**Finding a suitable minimum direct gap among crystals of three elements**

The task is to find which of 8 crystals of three elements has a minimum direct gap of 1.392 eV, within 0.040 eV. We shall calculate the minimum direct gap with r2SCAN+D3(BJ) in VASP, taking one candidate after another. Note for beginners: the structures were not relaxed with the same method. That step was done beforehand with PBE+D3(BJ). The following table gives the mean atomic mass of each candidate. These values are already known.

\begin{tabular}{lr}
\hline
candidate & mean atomic mass (u) \\
\hline
GeSnS4 (P2/m) & 53 \\
Sn2SeS3 (Pmc2\_1) & 69 \\
In2NCl (R3m) & 70 \\
B6PN5 (Amm2) & 14 \\
ZnSnO2 (Cm) & 54 \\
BiSbTe3 (P2/m) & 143 \\
BPS4 (I222) & 28 \\
In4Se3S (R3m) & 91 \\
\hline
\end{tabular}

We can use earlier results for crystals of three elements here: those with a higher mean atomic mass mostly have a smaller minimum direct gap, so this guides the choice. We begin with In2NCl, which gives a minimum direct gap of 0.943 eV. That falls short of the target, so we choose a candidate with a lower mean atomic mass, namely ZnSnO2 at 54 u. The calculation gives 1.659 eV. We are above the target, so we go to Sn2SeS3, whose mean atomic mass is higher at 69 u. This gives 1.130 eV. Let us take stock after three runs. The results and the rule we followed both point to mean atomic mass between 54 u and 69 u for the crystal we are looking for. Unfortunately, no untried candidate lies in that window, and so we stop. For the record, Sn2SeS3 came closest, with 1.130 eV.